# A search over biaxial strain in the (001) plane for a target density of Sn2PClO4 (Ama2)

We determine the biaxial strain in the (001) plane for which the density of Sn2PClO4 (Ama2) equals 4.470 g/cm³ within 0.010 g/cm³, and we do so by running PET-OMAD-S calculations in UPET. For this question, the available settings are -1.6, -0.8, 0, +0.8 and +1.6 %, and we cannot compute any values in between.

The search starts at 0 %, where the result is 4.418 g/cm³. So far the result is too low. We know that stretching a crystal usually lowers its density. This points to -0.8 %, which yields 4.468 g/cm³. The result falls within the tolerance, so no further run is needed.